There are 16 crystals of three elements to choose from, and the one wanted has a shear modulus of 24 GPa, to within 1 GPa. Its shear modulus is found by calculations with Stillinger-Weber in LAMMPS, done for one candidate after another. For each candidate, the volume per atom has been calculated before, and the values are given in the table below.

| candidate | structure | volume per atom (Å³) |
|---|---|---|
| Zn2CdS3 | P6_3mc | 21.35 |
| Zn2HgTe3 | P1 | 28.42 |
| Zn4Te3S | Pmm2 | 26.13 |
| CdHg3Te4 | P-43m | 33.77 |
| ZnHgS2 | P3m1 | 22.31 |
| Zn5Te4Se | Cm | 27.19 |
| Hg2TeS | P3m1 | 29.01 |
| Zn3HgSe4 | P-4m2 | 24.04 |
| CdHg2S3 | Imm2 | 25.03 |
| ZnHgS2 | R3m | 22.31 |
| Zn2CdTe3 | Cmc2_1 | 30.15 |
| ZnCd4S5 | Cm | 23.74 |
| Hg4TeSe3 | Cm | 29.47 |
| Zn2HgTe3 | I-4m2 | 30.06 |
| CdHgS2 | Pmn2_1 | 24.98 |
| CdHg4Te5 | I-4m2 | 33.76 |

Earlier results for crystals of three elements show that those with a larger volume per atom mostly have a lower value of the shear modulus. This was used to guide the choice of candidates.

The search starts with ZnCd4S5, which gives 37 GPa. The value is too high. The next choice is therefore Zn2HgTe3 (I-4m2), which has a larger volume per atom of 30.06 Å³, and its result is 18 GPa. A linear estimate points to a volume per atom of about 28.06 Å³. Among the remaining crystals, Zn2HgTe3 (P1) is closest (28.42 Å³). For it, 14 GPa is found. Here the rule of thumb fails, because the result for Zn2HgTe3 (P1) moved away from the target. The volume per atom alone does not decide the outcome, so the search continues. Since the result is below the target, a crystal with a smaller volume per atom is chosen next. This is Zn3HgSe4, whose volume per atom is 24.04 Å³, and it gives 25 GPa. Since this lies within the tolerance, this crystal is the one being searched for.